At which strain along [11-20] under uniaxial stress does the uniaxial stress of BN (R3m) come to 8.50 GPa, within 2.00 GPa? rev-vdW-DF2 calculations in VASP were used to find out. No runs could be made outside the settings -2, -1, +1 and +2 %.

At -1 %, the initial run yielded -8.64 GPa. It was known that more stretching needs more tensile stress. As the current value was too low, the search moved to +1 %, which gave 8.23 GPa. This was within the tolerance, and the search ended after two runs.